Dependence of the transverse speed of sound of Ge (diamond) on share of Ge replaced by Si

This section determines the share of Ge replaced by Si at which the transverse speed of sound of Ge (diamond) reaches 4.72 km/s, within 0.09 km/s. The question is answered by calculations with PET-MAD-S 1.6 in UPET. For this purpose, computations are limited to the values 0, 37.5, 50, 87.5 and 100 %.

An initial calculation at 0 % yields 2.62 km/s.

A result below the target at the outermost setting leaves only one direction open for the search. The calculation proceeds to 50 %, which gives 3.48 km/s.

The last run approached the target but did not reach it. Continuing in the same direction, a calculation at 87.5 % returns 4.45 km/s.

A straight line fitted to the last two values meets the target at approximately 98 %. The run at 100 %, the setting closest to this estimate, returns 4.92 km/s.

Between the neighbouring settings 87.5 % and 100 % the computed value passes through the target of 4.72 km/s, but neither calculation comes within the tolerance. The best available result is that of 100 %, at 4.92 km/s, while a linear estimate between the two places the target near 95 %.